**Selecting from crystals that contain sulfur by band gap**

Among 8 crystals that contain sulfur, one with a band gap of 3.4 eV, within 0.1 eV, is sought. Candidates are calculated one at a time with RS-DDH in the unnamed code. The crystal structures come from an earlier relaxation with HSE06. Known values of mean atomic mass for the candidates:

| candidate | mean atomic mass (u) |
|---|---|
| Mg4TeS3 (Cm) | 40.1 |
| LaNbS4 (C2/c) | 60.0 |
| MgS (wurtzite) | 28.2 |
| GeS2 (I-42d) | 45.6 |
| SnS2 (Fd-3m) | 60.9 |
| Mg4Te3S (Cm) | 64.0 |
| Mg2TeS (Cm) | 52.1 |
| La2TaNbS8 (C2) | 67.3 |

In earlier results for crystals that contain sulfur, mean atomic mass and band gap mostly move in opposite directions, a higher mean atomic mass coming with lower values of band gap. The next candidate is chosen accordingly.

The first result, for GeS2, is 4.1 eV. This is above the target. A candidate with a higher mean atomic mass should help, and Mg2TeS has one, at 52.1 u. Its result is 3.3 eV. The search therefore ends here with the crystal sought.